Among 15 films with (11-20) faces, one is sought whose ionisation energy equals 6.216 eV, to within 0.080 eV. Candidates are calculated one after another with PBEsol, using Quantum ESPRESSO 7.5.

Previous calculations have established the band gap of each candidate, and these values are summarized in the table.

| candidate | crystal structure | film | band gap (eV) |
|---|---|---|---|
| TiZnO3(11-20) | R-3 | 5.1 Å | 2.814 |
| AlGa2N3(11-20) | P3m1 | 6.3 Å | 1.897 |
| SiGe3Sn2(11-20) | P3m1 | 8.4 Å, H-capped | 0.871 |
| GaBiO3(11-20) | R3c | 5.5 Å | 2.480 |
| RbSrCO3F(11-20) | – | 8 Å, O at the surface | 3.631 |
| MgZn2P2(11-20) | P-3m1 | 3.9 Å | 1.444 |
| In5SbP4(11-20) | R3m | 4.2 Å | 1.612 |
| CdSiAs2(11-20) | R3m | 8.2 Å | 0.317 |
| LiAg2BrCl2(11-20) | P3m1 | 3.8 Å | 2.599 |
| GaBN2(11-20) | R3m | 8.6 Å | 2.122 |
| GaInSbN(11-20) | P3m1 | 7.8 Å | 0.189 |
| Ca2SbCl(11-20) | P3m1 | 6.9 Å | 1.018 |
| MgHgTeSe(11-20) | R3m | 4.4 Å | 1.825 |
| Ga2AsN(11-20) | P3m1 | 5.4 Å | 0.537 |
| BaCaS2(11-20) | R-3m | 8.5 Å | 2.083 |

Earlier results for films with (11-20) faces show that those with a larger band gap mostly have a higher ionisation energy, and this tendency guides the choice of candidates.

The initial candidate, AlGa2N3(11-20), gives a value of 5.834 eV. As the result is too low, LiAg2BrCl2(11-20) is chosen next, its band gap of 2.599 eV being larger. It produces 6.261 eV. The value lies within the tolerance of the target, and the crystal sought has been identified after two runs.